For Co4Si3Ge (P2_1), the question is at which shear strain between [100] and [010] the mean nearest-neighbour distance reaches 2.2892 Å, within 0.0008 Å. Calculations with PBEsol in VASP 6.6.1 answer it one run at a time. It helps to keep in mind that the calculations cover just 0, +2.25, +4.5 and +6.75 %, and nothing beyond these settings.

At 0 %, the starting point, the result is 2.3056 Å. The first run already used a setting at one end of the available range, and its result came out too high. That leaves only settings on one side to try, so the next run uses +2.25 %. It gives 2.3024 Å.

Continuing in the same direction, to +4.5 %, gives 2.2968 Å, since the previous step had not gone far enough. Following a straight line through the latest two runs leads to roughly +7.6 %. At +6.75 %, the closest setting, the value is 2.2896 Å. This result is within the tolerance, which brings the search to an end.